Our task is to find, among 12 crystals of space group Immm, a crystal whose maximum zone-centre phonon frequency without LO shift equals 523.3 cm⁻¹ within 20.0 cm⁻¹. Calculations with MACE-MPA-0 in MACE are carried out for one candidate at a time. The table below gives the mean atomic mass of every candidate, which is known beforehand.

| candidate | mean atomic mass (u) |
|---|---|
| Zr3HfO8 | 48 |
| SrS2 | 51 |
| TaNbS5 | 62 |
| YIn2N3 | 60 |
| ZrTi2N3 | 38 |
| Sr2PbO3 | 72 |
| TiTaSi2 | 71 |
| Ca3Zn4As4 | 62 |
| Hf2AlSi2 | 88 |
| Zr2VN3 | 46 |
| La3Si2N3O4 | 48 |
| Ni2Pd | 75 |

Earlier results for crystals of space group Immm show that those with a higher mean atomic mass mostly have a lower maximum zone-centre phonon frequency without LO shift. This guides the choice of the next candidate.

The first calculation, for Ca3Zn4As4, yields a maximum zone-centre phonon frequency without LO shift of 238.5 cm⁻¹. Too low a value calls for a lower mean atomic mass. The next candidate is Zr2VN3, at 46 u, and it yields 525.9 cm⁻¹. For Zr2VN3 we obtain 525.9 cm⁻¹, which satisfies the condition. This concludes the search after two runs.